# Determination of the strain along [110] under uniaxial stress that gives TiMnPb2O6 (P4/mmm) the required density

Calculations with LDA in VASP are carried out at several settings of strain along [110] under uniaxial stress in order to determine where the density of TiMnPb2O6 (P4/mmm) reaches 9.110 g/cm³, within 0.005 g/cm³. Runs can be carried out at -2.4, -1.6, -0.8 and 0 % only.

An initial calculation at 0 % yields 9.017 g/cm³. With the value too low, the relation that stretching a crystal usually lowers its density determines the side on which to continue. The run at -0.8 % returns 9.049 g/cm³.

A linear estimate based on the last two results places the target near -2.32 %. The run is made at the closest available setting, -2.4 %, and yields 9.111 g/cm³. This value agrees with the target of 9.110 g/cm³ within the tolerance, so no further run is required.

All runs discussed in this section are collected in the following table, ordered as they were made.

| strain (%) | density (g/cm³) |
|---|---|
| 0 | 9.017 |
| -0.8 | 9.049 |
| -2.4 | 9.111 |